Among 11 crystals of space group P-3m1, we seek one whose band gap is 0.864 eV, to within 0.060 eV. Runs in GPAW 26.7.0 with LDA give the band gap candidate by candidate. All structures were relaxed with PBEsol before these calculations. For every candidate, the mean atomic mass is known in advance:

| candidate | mean atomic mass (u) |
|---|---|
| Li2MnO2 | 20.16 |
| Na3LiS4 | 25.52 |
| BaNa2MgP2O8 | 28.40 |
| CaMn2Sb2 | 78.69 |
| Sc2GaN3 | 33.61 |
| Sr2GeTe3 | 105.11 |
| Nb4CN3 | 53.21 |
| Bi2SbTe3 | 153.75 |
| La2ScTl9 | 180.18 |
| Ca2HN | 23.79 |
| Cd2SnTeSe2 | 104.85 |

Among crystals of space group P-3m1, earlier results show that a higher mean atomic mass mostly goes with a smaller band gap. This guides the choice.

1. We start with BaNa2MgP2O8. Its band gap comes out as 4.917 eV.
2. The value is too high. Next comes La2ScTl9, with a higher mean atomic mass of 180.18 u, and it gives 0.000 eV.
3. A straight line through the last two results puts the target at a mean atomic mass of about 153.51 u. Of the remaining candidates, Bi2SbTe3 comes closest (153.75 u) and gives 0.000 eV.
4. That is too low, so the next candidate has a lower mean atomic mass: Sr2GeTe3, at 105.11 u. It gives 0.903 eV.

The result matches the target of 0.864 eV within the tolerance. This is the crystal the search looks for.